At which biaxial strain in the (001) plane does Pd (fcc) have a density of 12.081 g/cm³? Tolerance 0.010 g/cm³. Runs use MEAM in LAMMPS. The available settings are -2, -1, 0, +1 and +2 %. Nothing in between can be run.

At +1 % the value is 11.960 g/cm³. −1 % is next, because stretching a crystal usually lowers its density and the value so far is too low. It gives 12.079 g/cm³. 12.079 g/cm³ at −1 %. Close enough to 12.081 g/cm³. Search finished after two runs.